Among 10 crystals that contain barium, we seek one whose electronic permittivity equals 2.554 within 0.090. The electronic permittivity is computed with PBE in Quantum ESPRESSO 7.5, for a single candidate per run.

Earlier calculations already give the minimum direct gap for every candidate. These values are collected in the following table.

```
candidate	structure	minimum direct gap (eV)
Ba2LaNbO6	Fm-3m	3.112
Ba3CaCl8	Pm-3m	4.715
Ba3CaBr8	Pm-3m	3.866
Ba2MgWO6	Fm-3m	2.934
Ba2ScNbO6	Fm-3m	2.720
Ba2ZrO4	I4/mmm	3.239
Ba3PbF8	Pm-3m	5.745
Ba3CaF8	Pm-3m	6.107
Ba2ZrHfO6	Fm-3m	3.390
BaSrCl4	P4/mmm	5.145
```

To guide the choice, we rely on a trend seen in earlier results for crystals that contain barium: where the minimum direct gap is larger, the electronic permittivity is mostly lower. Run 1: Ba2MgWO6, which gives 4.521. Since we are above the target, we move to a larger minimum direct gap. BaSrCl4, at 5.145 eV, gives 2.885. A straight line through the last two results puts the target at a minimum direct gap of about 5.592 eV. Of the remaining candidates, Ba3PbF8 (5.745 eV) comes nearest. It gives 2.546. That meets the target of 2.554, so the search stops with this crystal.